Using AM05 in ABINIT, we search 11 crystals that contain strontium for one with a mean nearest-neighbour distance of 2.1645 Å, allowing a deviation of 0.0400 Å. Candidates are calculated one at a time. The table below lists the mean atomic mass of each candidate, which is already known.

```json
[
  {"candidate": "SrCaO2", "structure": "P4/mmm", "mean atomic mass (u)": 39.9},
  {"candidate": "SrCaO2", "structure": "R-3m", "mean atomic mass (u)": 39.9},
  {"candidate": "SrMgO2", "structure": "P4/mmm", "mean atomic mass (u)": 36.0},
  {"candidate": "SrSe", "structure": "rock salt", "mean atomic mass (u)": 83.3},
  {"candidate": "BaSrZrSnO6", "structure": "F-43m", "mean atomic mass (u)": 53.1},
  {"candidate": "Sr2SeS", "structure": "P4/mmm", "mean atomic mass (u)": 71.6},
  {"candidate": "Sr2ZrSnO6", "structure": "Fm-3m", "mean atomic mass (u)": 48.1},
  {"candidate": "SrS", "structure": "rock salt", "mean atomic mass (u)": 59.8},
  {"candidate": "SrO", "structure": "rock salt", "mean atomic mass (u)": 51.8},
  {"candidate": "BaSrO2", "structure": "P4/mmm", "mean atomic mass (u)": 64.2},
  {"candidate": "SrB6", "structure": "Pm-3m", "mean atomic mass (u)": 21.8}
]
```

The choice of candidate is guided by earlier results for crystals that contain strontium, in which a higher mean atomic mass mostly came with a larger mean nearest-neighbour distance.

First, we calculate SrO. The result is 2.5683 Å.

The value lies above the target. We therefore choose a crystal with a lower mean atomic mass, namely SrMgO2 (36.0 u), which gives 2.3939 Å.

That is too high. Moving to a lower mean atomic mass, we take SrB6, whose mean atomic mass is 21.8 u. Its result is 1.8908 Å.

The search ends without finding the crystal. As the rule guiding the search and the results so far suggest, its mean atomic mass should be between 21.8 u and 36.0 u. No candidate that has not yet been tried lies in this interval. Of the crystals computed, SrMgO2 gave the closest value, 2.3939 Å.